## Transverse strain of Fe7Ni (Im-3m) versus strain along [110] under uniaxial stress: search for a target value

We search for the strain along [110] under uniaxial stress that brings the transverse strain of Fe7Ni (Im-3m) to −0.4 %, within 0.1 %, using MACE-MPA-0 calculations in MACE. Runs can be made at -3, -1.5, +1.5 and +3 % and at no other settings.

A first run at +3 % gives −0.8 %. The result so far is too low. The search continues on the side indicated by the fact that a crystal that is stretched in one direction usually shrinks across it, with −1.5 % giving 0.5 %. The last two runs, joined by a straight line, point to about +1.6 %. The nearest setting, +1.5 %, gives −0.4 %. With the target of −0.4 % met within tolerance, no further run is needed. The search took three runs.